The aim is to identify, among 15 crystals that contain tantalum, one with a longitudinal speed of sound of 5.860 km/s (within 0.100 km/s), calculating candidates one after another with MACE-MPA-0 in MACE. Listed below is the volume per atom for each candidate, as known from earlier calculations.

```
candidate,structure,volume per atom (Å³)
HfTaSi2,R-3m,17.7
ScTaGa2Ag2,Pmc2_1,17.8
Ta4Co7Ge6,Im-3m,13.5
TaVN2,Imm2,10.0
ZrTa2NbSi3Ge,Pm,16.8
TaWSi2Ge2,Amm2,14.7
TaNbP2,Imm2,15.5
Ta2NbC3,Immm,11.3
TaWCN,Pmm2,10.6
Ta2Nb2CN3,C2/m,10.9
TaNb4VC2N4,Cm,10.8
RbLiTaNbO6,R3m,13.5
Ta2Nb3C2N3,Amm2,11.2
TaBe2SbAs4,Pmm2,22.3
TaNb3Al4O16,Immm,10.7
```

Earlier results for crystals that contain tantalum show that those with a larger volume per atom mostly have a lower longitudinal speed of sound. This trend guided the choice of candidates.

The first candidate is Ta2Nb3C2N3, with a calculated longitudinal speed of sound of 6.951 km/s. As the value is above the target, TaWSi2Ge2 is chosen next for its larger volume per atom of 14.7 Å³, and it gives 5.873 km/s. Hence this crystal is the one being looked for, and no further candidates need to be examined.